### The share of Ga replaced by Be at which Ga3SbAs2 (Cm) reaches a target lattice parameter a

We ask at which share of Ga replaced by Be the lattice parameter a of Ga3SbAs2 (Cm) reaches 13.5316 Å, within 0.0060 Å. We answer this with PBEsol calculations in VASP. Calculations are available only at 0, 5.56, 8.33 and 16.67 %.

We begin with 16.67 %, which gives 13.4000 Å.

A value that is too low results from the first, extreme setting. Only the settings on one side stay in play. 5.56 % follows and gives 13.5326 Å. This is within the tolerance, so no further run is needed.